Among 14 crystals that contain titanium, one is sought whose mean nearest-neighbour distance equals 2.700 Å to within 0.020 Å. Candidates are calculated one by one with PBEsol in VASP.

The table gives the known mean atomic mass for every candidate.

```
candidate              mean atomic mass (u)
TiCrAlC (P6_3mc)                       34.7
Ba2ZrTiSe6 (P-3m1)                     88.8
MgTi2ZnO6 (Cm)                         28.1
ZrTiSiGe (Pmm2)                        60.0
TiNbGeC (R3m)                          56.4
TiGaFe2 (Heusler)                      57.3
Zr2HfTiSe8 (I-42m)                     86.7
ZrTiGe2 (Pmma)                         71.1
Ti3CoPd2Ge3 (Amm2)                     70.4
ZrHfTi2Si6Ge2 (C2)                     56.6
TiAlCoIr (Pmmm)                        81.5
TiNbCN (P4/mmm)                        41.7
TiVMoSi6 (P2)                          40.4
Sr2Ti2As2OF2 (I4/mmm)                  52.8
```

In earlier results for crystals that contain titanium, the mean atomic mass and the mean nearest-neighbour distance mostly rise together: a higher mean atomic mass comes with a larger mean nearest-neighbour distance. The search uses this. Starting with TiGaFe2, the result is 2.490 Å. The value lies below the target. Next comes ZrTiGe2, which has a higher mean atomic mass, namely 71.1 u, and gives 2.694 Å. This crystal is the one sought, and the search ends.